For GaInTeSe (single layer), the biaxial strain in its plane is sought at which the mean nearest-neighbour distance comes to 2.6699 Å, with a tolerance of 0.0020 Å. The runs are AM05 calculations performed in SIESTA. The available runs are restricted to -1.2, 0, +1.2 and +2.4 %, and no intermediate settings can be computed.

The first run, at 0 %, gives 2.6471 Å. The current value is too low. It is known that stretching a crystal usually moves its atoms apart. The search therefore moves to +1.2 %, which yields 2.6580 Å.

From a linear estimate based on the last two runs, the target lies at about +2.5 %. The next run is therefore made at +2.4 %, the nearest available setting, and gives 2.6689 Å. The target, 2.6699 Å, is thus reached within the tolerance after three runs.